11 crystals of space group F-43m are candidates. Goal: Fermi velocity 9.97 ×10⁵ m/s within 0.30 ×10⁵ m/s. The Fermi velocity of each is computed in turn with LDA in Quantum ESPRESSO. Volume per atom from earlier calculations, by candidate:

| candidate | volume per atom (Å³) |
|---|---|
| LiMgPtSn | 16.0 |
| Li2InAg | 16.2 |
| TaAlWMo | 15.4 |
| AlNiWMo | 13.8 |
| CrCdFeCo | 13.0 |
| TiAlAgIr | 14.6 |
| Li2GaPt | 12.9 |
| Li2PtSb | 15.0 |
| LiAgPtSn | 15.8 |
| Li2InPt | 15.0 |
| InCoCuPd | 13.4 |

Guide for the choice: in earlier results on crystals of space group F-43m, those with a larger volume per atom mostly had a higher Fermi velocity.

1. The search begins with TaAlWMo, which gives 3.76 ×10⁵ m/s.
2. The value is too low. Li2InAg, with a larger volume per atom of 16.2 Å³, comes next and gives 10.57 ×10⁵ m/s.
3. A straight line through the last two results puts the target at a volume per atom of about 16.1 Å³. Nearest among those left: LiMgPtSn (16.0 Å³), giving 9.85 ×10⁵ m/s.

This crystal satisfies the search for 9.97 ×10⁵ m/s. Total: three runs.